We want to know at which biaxial strain in the (010) plane the density of GeSnN2 (Ima2) comes to 6.596 g/cm³, allowing a deviation of 0.030 g/cm³. Calculations with PBE in GPAW give the answer. Calculations are available at -3, -1.5, 0, +1.5 and +3 % and at no other settings.

As a starting point, we take 0 %. The result is 6.334 g/cm³. To correct a value that is too low, we use the fact that stretching a crystal usually lowers its density. This leads to -3 %, and the run gives 6.605 g/cm³. This is within the tolerance, so the search ends after two runs. For exactly 6.596 g/cm³, interpolation between the runs gives a setting of about -2.90 %.